A crystal with a chosen minimum direct gap among crystals of four elements

Target: a minimum direct gap of 2.04 eV, within 0.10 eV. The candidates are 12 crystals of four elements. Their minimum direct gap is calculated one by one with PBEsol in VASP 6.6.1.

The table below shows the formation energy for each candidate. These values come from earlier calculations.

```
candidate	structure	formation energy (eV/atom)
LaIn2PO6	P-3m1	-1.71
AlAgGe2O6	R-3	-1.78
CaMg2AsP	P3m1	-0.95
AlGaAg2Te4	Pc	-0.26
GaBSeO2	Ima2	-1.50
MgZn4CdO6	P2/m	-1.53
K2PdBr3Cl	Amm2	-1.32
Li2ScInO4	I-4m2	-2.43
Sr2ZrSnO6	P4/m	-2.88
LiAl2AgO4	P-6m2	-2.34
Cs2Sr2BrCl5	I4/mmm	-2.29
KLaHf2O6	P4/mmm	-3.40
```

Among crystals of four elements, a higher formation energy mostly goes with a smaller minimum direct gap. Earlier results show this. The choice of candidate follows from it. The opening candidate is LaIn2PO6, with a result of 1.92 eV. The value falls short. A lower formation energy should help. AlAgGe2O6 has -1.78 eV/atom and gives 1.97 eV. The match is found. The search ends here, after two runs.